# Target refractive index among crystals of space group I-42m

This search goes through 11 crystals of space group I-42m to find a refractive index of 2.20 within 0.02. The calculations use PBEsol in the unnamed plane-wave code, one candidate at a time. Previous calculations give the minimum direct gap of all candidates. They are shown in the following table.

```
candidate   minimum direct gap (eV)
LiAlCd2Se4                     1.63
BaZr2PbO6                      3.42
MgCu2SiS4                      1.64
BeCd3S4                        1.63
TiSn3O8                        2.06
Mg2AlAgSe4                     1.73
KMg2GaS4                       2.60
Li2HgSiSe4                     1.37
Cs3NbO8                        3.03
SrLi2SnS4                      2.40
BaNa2SiSe4                     2.18
```

Earlier results for crystals of space group I-42m show that those with a larger minimum direct gap mostly have a lower refractive index. This guides the choice among the candidates.

The first calculation, for TiSn3O8, gives 2.40. Since the value is too high, KMg2GaS4 is taken next for its larger minimum direct gap of 2.60 eV. The result is 2.16. Drawing a straight line through the last two results gives a minimum direct gap near 2.51 eV. SrLi2SnS4, with a minimum direct gap of 2.40 eV, is the nearest candidate left and yields 2.32. By the search rule and the results so far, the wanted crystal should have a minimum direct gap from 2.40 eV to 2.60 eV. Among the untried candidates, none has a minimum direct gap in this range. The search therefore ends here. The closest result is 2.16, obtained for KMg2GaS4.